Which of 11 crystals of space group P4/mmm has an elastic constant C11 of 252.68 GPa, within 9.00 GPa? To answer this, I calculated the elastic constant C11 of one candidate after another with MACE-MPA-0 in MACE.

Each candidate's mean nearest-neighbour distance was already available from earlier calculations. I list them here.

| candidate | mean nearest-neighbour distance (Å) |
|---|---|
| HfCrN2 | 2.16 |
| Cs2LaTa2O8 | 2.31 |
| CaSnSO2 | 2.31 |
| Ba3HfPb2O9 | 2.31 |
| Fe4CoNi2Cu | 2.51 |
| ZrZn4Bi2As2 | 2.73 |
| Al2CuAg | 2.66 |
| CaTiAl2O6 | 1.96 |
| Mn5CdS | 2.42 |
| LaTi2AgO6 | 2.11 |
| Al2CuRu | 2.58 |

To choose among the candidates, I relied on earlier results for crystals of space group P4/mmm: in these, the elastic constant C11 is mostly lower where the mean nearest-neighbour distance is larger.

1. The elastic constant C11 of ZrZn4Bi2As2, the first candidate, is 65.38 GPa.
2. Since the result falls short of the target, the next candidate has a smaller mean nearest-neighbour distance. I took CaSnSO2 (2.31 Å) and obtained 253.77 GPa.

That is within the tolerance of the target, and I stopped the search at this crystal.